Screening crystals of space group Amm2 by band gap

The search covers 10 crystals of space group Amm2. Target: a band gap of 1.508 eV, within 0.200 eV. Each candidate is calculated in turn, with HSE06@PBE in GPAW 26.7.0. The geometries are rev-vdW-DF2-relaxed.

The mean atomic mass of all candidates is already at hand:

| candidate | mean atomic mass (u) |
|---|---|
| K2ICl | 60.1 |
| In2IBr | 109.1 |
| AlGa3B2N6 | 28.5 |
| Na2ICl | 52.1 |
| InAgBrCl | 84.5 |
| Pb8Se7S | 140.2 |
| Tl2ICl | 142.8 |
| AlB2N3 | 15.1 |
| In2ICl | 98.0 |
| Sn6SeS5 | 79.3 |

Earlier results cover crystals of space group Amm2. In these, the band gap is mostly smaller where the mean atomic mass is higher. The search uses this as a guide.

Candidate one is Pb8Se7S. Result: 0.687 eV. The result is too low. Next is In2ICl, with a lower mean atomic mass (98.0 u). It gives 1.392 eV. The result matches 1.508 eV. This crystal is the answer.